Here it is shown how one of 11 elemental crystals can be found with a Young's modulus within 20 GPa of 179 GPa. Each calculation is made with EAM in LAMMPS 22 Jul 2025 and covers a single candidate. Before the search is started, the known values of mean nearest-neighbour distance for the candidates are listed, taken from earlier calculations.

```
candidate,mean nearest-neighbour distance (Å)
Ru (fcc),2.73
Re (fcc),2.76
Ti (P6/mmm),2.73
Ta (bcc),2.86
Mg (P6_3/mmc),3.18
Zr (hcp),3.19
Ru (hcp),2.65
Pt (R-3m),2.77
Mg (bcc),3.11
Au (I4/mmm),2.81
Co (fcc),2.51
```

From earlier results it is known that, for elemental crystals, the Young's modulus is mostly lower when the mean nearest-neighbour distance is larger. This rule, which is limited to elemental crystals, is followed here.

The calculation is first made for Re, giving 423 GPa. The result lies above the target. For this reason Mg (bcc) is taken next, as its mean nearest-neighbour distance is larger (3.11 Å). A value of 52 GPa is obtained. The value is too low. The next candidate is therefore Ta, whose mean nearest-neighbour distance of 2.86 Å is smaller, and 183 GPa is found for it. The crystal that was sought has thus been found.